We want a crystal with a refractive index of 2.04, give or take 0.03, from a set of 11 crystals that contain barium. Each candidate gets its own PBEsol calculation in VASP 6.6.1. From earlier calculations, we already know the minimum direct gap of every candidate. The table lists them.

\begin{tabular}{lr}
\hline
candidate & minimum direct gap (eV) \\
\hline
BaCaZrTiO6 (F-43m) & 2.37 \\
BaSrZr2O6 (R3m) & 3.27 \\
BaSrHN (Cm) & 1.85 \\
BaHf2SnO6 (P4/mmm) & 3.14 \\
BaLi2S2 (P-3m1) & 2.96 \\
KBaNbPbO6 (F-43m) & 1.46 \\
Ba2TiSiO6 (Fm-3m) & 2.34 \\
BaSrF4 (P4/mmm) & 6.62 \\
BaO (P4\_2/mnm) & 1.84 \\
Ba3ZrHf2O9 (P4/mmm) & 3.48 \\
BaCl2 (fluorite) & 5.48 \\
\hline
\end{tabular}

For crystals that contain barium, the minimum direct gap and the refractive index have mostly moved in opposite directions in earlier results. So we pick candidates with that in mind.

Candidate one is BaHf2SnO6, which gives 2.41.

The result is too high. We move to BaCl2, whose minimum direct gap is larger at 5.48 eV, and get 1.75.

The result is too low. We move to Ba3ZrHf2O9, whose minimum direct gap is smaller at 3.48 eV, and get 2.19.

The window for the minimum direct gap is 3.48 eV to 5.48 eV, based on the results so far and the rule guiding the search. Checked against the untried candidates, it comes up empty. The nearest value we found was 2.19, for Ba3ZrHf2O9. The search ends without a match.